Target: a mean nearest-neighbour distance of 2.1157 Å (within 0.0400 Å) among 16 crystals of space group C2. Candidates are calculated one at a time with PBEsol using VASP. The candidates and their mean atomic masses, known in advance:

```
candidate     mean atomic mass (u)
NaLiTaNbO6                   39.98
V2ZnO6                       29.25
TaAlAs                       94.28
Cd2As3P                      80.09
BPS2O2                       22.98
K2TaNbO6                     44.80
ZnBeGe2As2P2                 53.93
TaVSi2Ge2                    72.22
Ba3CaPd2O6                   63.41
ZnIn2Te2Se2                 101.17
LiGaAs2O7                    30.77
Ni4WMo3S16                   50.81
TaNbAl2S8                    48.69
Al2Ag2Se3S                   67.33
ZnCrSi                       48.49
Ga2In3Sb5                   109.27
```

Within crystals of space group C2, earlier data link a higher mean atomic mass with a larger mean nearest-neighbour distance in most cases. This guides the choice, and the rule is not applied beyond crystals of space group C2. The search begins with LiGaAs2O7, whose mean nearest-neighbour distance comes out at 1.7493 Å. The result falls short of the target. Next is Ba3CaPd2O6, whose mean atomic mass is higher at 63.41 u, and it gives 2.1859 Å. Drawing a straight line through the last two results gives a mean atomic mass near 58.16 u. ZnBeGe2As2P2, with 53.93 u, is the closest left and gives 2.2614 Å. ZnBeGe2As2P2 does not follow the rule of thumb, and the mean atomic mass evidently is not all that matters. The search goes on. The next candidate, NaLiTaNbO6, has a lower mean atomic mass of 39.98 u and gives 1.9912 Å. Linear estimate: a mean atomic mass of about 46.41 u. The nearest remaining candidate, K2TaNbO6 (44.80 u), gives 2.0947 Å. This crystal is the one that was looked for. No further candidates are checked.